The question is which of 11 crystals with the rock-salt structure has a lattice parameter a of 6.267 Å, within 0.090 Å. The lattice parameter a is calculated with PBE+D3(BJ) in Quantum ESPRESSO, for one candidate at a time.

For each candidate, the known mean atomic mass is listed below.

| candidate | mean atomic mass (u) |
|---|---|
| BaSe | 108.15 |
| NaI | 74.95 |
| InS | 73.44 |
| CsCl | 84.18 |
| NaF | 20.99 |
| CdS | 72.23 |
| BiSe | 143.98 |
| BaS | 84.70 |
| CsI | 129.91 |
| MgO | 20.15 |
| BaTe | 132.47 |

For crystals with the rock-salt structure, a higher mean atomic mass mostly goes with a larger lattice parameter a. The search uses this as a guide.

1. The first candidate is NaI. Its lattice parameter a comes out as 6.365 Å.
2. This lies above the target. A crystal with a lower mean atomic mass is tried next: CdS, at 72.23 u. The result is 5.429 Å.
3. The result is too low. The next candidate is InS, with a higher mean atomic mass of 73.44 u. It gives 5.614 Å.

The search ended without a match. From the results so far and the search rule, the wanted crystal should have a mean atomic mass between 73.44 u and 74.95 u. None of the untried candidates lies in that range. The closest result was that of NaI, with 6.365 Å.